**How to pick, from crystals of space group Cm, a crystal with a given formation energy**

Suppose we need a crystal with a formation energy of -0.45 eV/atom, within 0.10 eV/atom, and we have 11 crystals of space group Cm to choose from. The formation energy is calculated with MACE-MPA-0 in MACE, one candidate at a time.

The volume per atom of each candidate is already known from earlier calculations, and the table below lists it.

| candidate | volume per atom (Å³) |
|---|---|
| Zr3NbWMoN6 | 11.556 |
| Lu3YO6 | 12.986 |
| Li4SiGeO6 | 10.686 |
| SnPb2Te2Se | 32.901 |
| AlGa5As2P4 | 21.702 |
| Y2AlBN4 | 13.431 |
| MgZr2ZnO6 | 11.454 |
| Si10GePb | 22.063 |
| Sc3Al3Ga2N8 | 10.007 |
| TaNb2AlCo8 | 12.424 |
| GeSnSb2Te5 | 33.708 |

A helpful pattern comes from earlier results for crystals of space group Cm: when the volume per atom is larger, the formation energy is mostly higher too. We use this to decide where to look.

A first calculation for MgZr2ZnO6 gives -2.86 eV/atom.

This is too low, so we next try a crystal with a larger volume per atom: SnPb2Te2Se, whose volume per atom is 32.901 Å³. It gives -0.42 eV/atom.

This crystal therefore meets the target of -0.45 eV/atom within the tolerance, and the search stops after two runs.